### Among crystals of space group R-3m, one crystal with the wanted band gap

Which of 11 crystals of space group R-3m has a band gap of 1.422 eV, within 0.060 eV? The band gap is calculated with r2SCAN in VASP 6.6.1, one candidate at a time.

The candidates are listed below together with their mean atomic mass, which is known beforehand.

```
candidate,mean atomic mass (u)
SnSb2Te2S2,97.4
YNb,90.9
ZnCN2,26.4
ZnGeN2,41.5
Ca3Mn2O8,27.5
Rb4HgP2,86.3
MgTiN2,25.0
Pb2NCl,116.0
B,10.8
MgGeP2,39.7
Ni3Pb2S2,93.5
```

For crystals of space group R-3m, earlier work suggests a general tendency: where the mean atomic mass is higher, the band gap is mostly smaller. The search makes use of this.

The search starts with YNb, which gives 0.000 eV.

Too low, then. Moving to a lower mean atomic mass leads to Ca3Mn2O8 (27.5 u), for which the calculation returns 1.452 eV.

This crystal fulfils the requirement, and no further candidates need to be examined.